Which of 12 crystals of space group P4/mmm has an elastic constant C13 of 157 GPa, within 6 GPa? We calculate the elastic constant C13 one candidate at a time with PET-OMAD-S in UPET. The table below lists the mean nearest-neighbour distance for every candidate, taken from earlier calculations.

```
candidate   mean nearest-neighbour distance (Å)
AgPt                                     2.7557
Cs2GaTlCl6                               2.7869
Sc2GaCu                                  2.8307
Hf3Pd5                                   2.7609
Ta3NbC4                                  2.2079
Ti2PtW                                   2.7049
Al5GaN6                                  2.0192
Cd3SnS4                                  2.6901
CuIr                                     2.6213
NaGaTeSe                                 2.8395
ZnAgPt2                                  2.6685
Cs2SnPbCl6                               2.9972
```

Among crystals of space group P4/mmm, a larger mean nearest-neighbour distance has mostly gone with a lower elastic constant C13 in earlier results. We use this to pick candidates.

The first result, for CuIr, is 178 GPa. To bring the value down, the search moves to a larger mean nearest-neighbour distance and takes Cd3SnS4 (2.6901 Å), which gives 43 GPa. A straight line through the last two results puts the target at a mean nearest-neighbour distance of about 2.6320 Å. The closest remaining candidate is ZnAgPt2 (2.6685 Å), which gives 161 GPa. The search ends here, since this crystal is the one that matches 157 GPa.